I looked for the strain along [001] under uniaxial stress at which AlGa2As2P (Imm2) has a volume per atom of 21.510 Å³, within 0.020 Å³. The runs used LDA in GPAW 26.7.0. Keep in mind that the settings are limited to -1.2, 0, +1.2 and +2.4 %.

I began with a run at +2.4 %. It came out at 21.742 Å³.

The value so far is too high. We know that stretching a crystal usually gives it more volume. So I tried 0 % next. It gives 21.556 Å³.

The last step moved toward the target without reaching it. A run further along, at -1.2 %, gave 21.468 Å³.

-1.2 % and 0 % are neighbours among the settings. The target of 21.510 Å³ lies between their results, but neither is within the tolerance. The closest is -1.2 %, with 21.468 Å³. A straight line between the two reaches the target at about -0.6 %.

All runs are in the table below, first to last.

| strain (%) | volume per atom (Å³) |
|---|---|
| 2.4 | 21.742 |
| 0 | 21.556 |
| -1.2 | 21.468 |